Using share of Ta replaced by Mo to steer TaB2 (P6/mmm) toward a chosen longitudinal speed of sound

This search concerns TaB2 (P6/mmm): which share of Ta replaced by Mo gives a longitudinal speed of sound of 7.58 km/s, within 0.09 km/s? Each run is a PBEsol calculation in Quantum ESPRESSO. We can only run the calculations at 0, 33.3, 66.7 and 100 %.

Run one is at 0 %. It gives 6.97 km/s. The value from the first run, made at the extreme setting, is too low. With only one direction left, we take 33.3 % next. The result is 7.29 km/s.

Following a straight line through the two latest results, the target should lie near 63 %. The run at 66.7 %, the nearest setting, gives 7.75 km/s. No setting meets the tolerance. The target 7.58 km/s falls between 33.3 % and 66.7 %, two neighbouring settings, and the closer of the two is 66.7 % at 7.75 km/s. Interpolating linearly between them gives about 54 %.